Which of these 11 point defects in crystals that contain copper has a substitution energy of 1.312 eV, give or take 0.100 eV? We go through them one by one, computing the substitution energy with SevenNet-0 in SevenNet.

Here is the change in volume per atom for each candidate, taken from earlier calculations:

```
candidate   crystal structure                      defect  change in volume (%)
InCu3O2                  R-3m  Cl-doped, cell of 24 atoms                 6.558
CaCu2O3                  Pmmn  Sb-doped, cell of 48 atoms                 2.380
In2CuS4                spinel  Ge-doped, cell of 28 atoms                -1.733
Cu2ZnSnSe4              I-42m  Te-doped, cell of 32 atoms                 2.790
InCuO2                   R-3m  Hg-doped, cell of 28 atoms                 1.359
GaInCu2O4               P-3m1  Pb-doped, cell of 32 atoms                 6.069
In4CuAg                  I422  Mg-doped, cell of 24 atoms                 0.826
CuS                  P4_2/mmc  Al-doped, cell of 32 atoms                 0.231
MgCu2GeTe4              I-42m  Pd-doped, cell of 32 atoms                 0.413
Al2Cu            antifluorite  Sn-doped, cell of 24 atoms                 2.246
AlCu                  WC type  In-doped, cell of 36 atoms                 4.230
```

So, going by earlier results for point defects in crystals that contain copper, a larger change in volume per atom mostly means a higher substitution energy, and that is how the candidate is chosen.

First up is Pd-doped MgCu2GeTe4, which gives -0.340 eV.

Since that is too low, Te-doped Cu2ZnSnSe4, with a larger change in volume per atom of 2.790 %, is next. Result: 1.321 eV.

The result for Te-doped Cu2ZnSnSe4 is 1.321 eV, close enough to 1.312 eV, and that took two runs in total.